### Ti3GeO8 (Cm): solving for the biaxial strain in the (100) plane at a given band gap

Target: a band gap of 2.205 eV for Ti3GeO8 (Cm), give or take 0.020 eV. The setting to find is the biaxial strain in the (100) plane. Calculations are done with PBEsol in VASP. The available settings are -3, -1.5, 0, +1.5 and +3 %. There are no runs at any other setting.

Starting point: 0 %, which gives 2.401 eV.

Too high, and one run alone gives no direction. At +3 % the result is 2.211 eV.

This lies within the tolerance of the target, and the search is done.